Among 15 crystals that contain strontium, one with a formation energy of -2.54 eV/atom is wanted. Results within 0.10 eV/atom count as a match. The formation energy comes from PBEsol calculations in VASP, done for one candidate after another.

The table below lists the volume per atom of each candidate. These values come from earlier calculations.

```
candidate    structure  volume per atom (Å³)
SrCaMg4Sb4        C2/m                28.809
BaSrRu2O6        Fm-3m                12.278
Sr3Zr3In2C2      P-4m2                23.077
SrAgAs        P4_2/mmc                30.873
Sr2ScNbO6         Amm2                13.255
Sr2NbRuO6       P4/mmm                12.440
BaSrSnO4        Cmc2_1                15.555
SrAlSiH           P3m1                18.423
SrCdAs2O7          P-1                13.692
SrCrO2          P4/mmm                13.248
SrZrTiPbO6       F-43m                12.997
SrTi2PbO6        I-42m                11.934
BaSrTa2O6         Amm2                13.281
Sr3Sc2HfO9       P-3m1                13.714
Sr2Zr2Ni3O8     I4/mmm                12.537
```

The choice of candidate follows earlier results. For crystals that contain strontium, the volume per atom and the formation energy mostly rise together.

I started with SrZrTiPbO6. The calculation gives -2.90 eV/atom. Since the value is too low, the search moves to a larger volume per atom. The next candidate is BaSrSnO4, with 15.555 Å³. It gives -2.49 eV/atom. The result lies within the tolerance. This crystal is the answer, found after two runs.